At which pressure does the density of GaCuO2 (P3m1) reach 5.712 g/cm³, within 0.020 g/cm³? We answer this with PBE calculations in Quantum ESPRESSO. Only the settings 0, 2, 4 and 6 GPa are available for runs.

At 0 GPa, the first result is 5.503 g/cm³.

The value is too low. Since pressure raises the density, the next setting to try is 4 GPa, which gives 5.706 g/cm³. The result is within the tolerance, so no more runs are needed. The search took two runs.